Using HSE06 in VASP, the ionisation energy is calculated for one candidate after another, in order to find which of 8 films with (110) faces reaches 4.30 eV within 0.10 eV. The geometries used here come from a relaxation carried out beforehand with PBE.

Earlier calculations give the following values of band gap for the candidates.

```
candidate         crystal structure                     film  band gap (eV)
GaSb(110)               zinc blende                    8.8 Å          1.151
ZnGeP2(110)                   I-42d                    3.9 Å          2.039
LaYSc2In2N6(110)                  –  10 Å, La at the surface          1.281
MgSnPb4S6(110)                 P2/m                    7.2 Å          2.006
SiO2(110)                    rutile                    9.0 Å          5.228
BaSrMg4N4(110)                    –  11 Å, Sr at the surface          0.458
MgSnAs2(110)                  I-42d                    8.7 Å          1.478
YScN2(110)                   P4/mmm                    7.1 Å          1.158
```

Among films with (110) faces, a larger band gap has in earlier results mostly gone with a higher ionisation energy, and the search is guided accordingly.

For SiO2(110), the first candidate, the calculation gives 9.04 eV. As the value exceeds the target, the next candidate should have a smaller band gap. This is MgSnAs2(110), at 1.478 eV, which gives 5.59 eV. The value is too high. Taking BaSrMg4N4(110) next, whose band gap is 0.458 eV and thus smaller, gives 3.46 eV. A straight line through the last two results puts the target at a band gap of about 0.860 eV. Of the crystals left, GaSb(110) comes nearest, with 1.151 eV. It gives 4.92 eV. Since the required band gap should lie between 0.458 eV and 1.151 eV, as the results and the guiding rule indicate, and since no untried candidate has a band gap in that interval, the search closes without a result. The closest value found was GaSb(110)'s, 4.92 eV.